The question is which of 15 crystals of space group P3m1 that contain phosphorus has a band gap of 2.06 eV, within 0.08 eV. I calculated the band gap with r2SCAN in GPAW, one candidate at a time. The atomic positions and cells were relaxed with PBE first, and the calculations here were run on those structures.

For each candidate, the mean atomic mass is already available:

```
candidate   mean atomic mass (u)
AlGa2As2P                     58
Al2SbP                        52
Ga3SbP2                       65
B3SbAsP                       43
Al4As3P                       45
GaInSbP                       84
In3AsPN                       77
AlGa5As2P4                    54
AlGa3P4                       45
AlGa3Sb3P                     79
Al2AsP                        40
In2AsP                        84
CoNiPI                        69
AlIn2As2P                     73
Al3SbAsP                      51
```

The earlier results for crystals of space group P3m1 that contain phosphorus point to a trend: a higher mean atomic mass mostly goes along with a smaller band gap. That's what guides the choice here.

The first calculation is for In3AsPN. It gives 0.00 eV. Since the result is below the target, I picked a crystal with a lower mean atomic mass, Al2AsP with 40 u, and got 2.08 eV. It's within the tolerance, so this is the one. Total: two runs.